# Picking a crystal by elastic constant C44 among crystals that contain niobium

Which of 12 crystals that contain niobium has an elastic constant C44 of 55.31 GPa, within 5.00 GPa? The elastic constant C44 is calculated with PET-OMat-S in UPET 0.3.1, one candidate at a time.

The table below lists the formation energy of every candidate, taken from earlier calculations.

| candidate | formation energy (eV/atom) |
|---|---|
| ZrTa2Nb2N5 (R-3m) | -1.10 |
| TiTaNb4N6 (P3m1) | -1.06 |
| Nb6C5N (P-31m) | -0.56 |
| ZrNb2MoN4 (P3m1) | -0.90 |
| NbAl10Co (R-3) | -0.16 |
| NbRu3Si2 (P4/mmm) | -0.51 |
| TiNbCN (I4_1md) | -1.07 |
| Nb3WMo2C3 (P3m1) | -0.31 |
| Ti2NbC2N (I4mm) | -1.06 |
| NbNiRuSi2 (I-4m2) | -0.48 |
| Ta4NbC5 (R-3m) | -0.62 |
| Zr2TaNbN4 (P-6m2) | -1.43 |

Earlier results for crystals that contain niobium show that those with a higher formation energy mostly have a lower elastic constant C44, and this guides the choice.

Starting with Nb6C5N, the result is 97.44 GPa. Too high. A higher formation energy is needed, so NbAl10Co (-0.16 eV/atom) is next, giving 60.16 GPa. Here the search ends, since this is the crystal we wanted.